Question: which biaxial strain in the (0001) plane gives HfTi2W3N6 (P3m1) a density of 12.71 g/cm³, to within 0.03 g/cm³? Runs with UPET 0.3.1 at the PET-OMAD-S level settle it. Runs are available only at -2, -1, 0, +1 and +2 %.

The first run, at 0 %, gives 12.51 g/cm³.

With the value too low and given that stretching a crystal usually lowers its density, the search continues at −1 %: 12.69 g/cm³. This lies close enough to the target of 12.71 g/cm³, and the search is complete after two runs.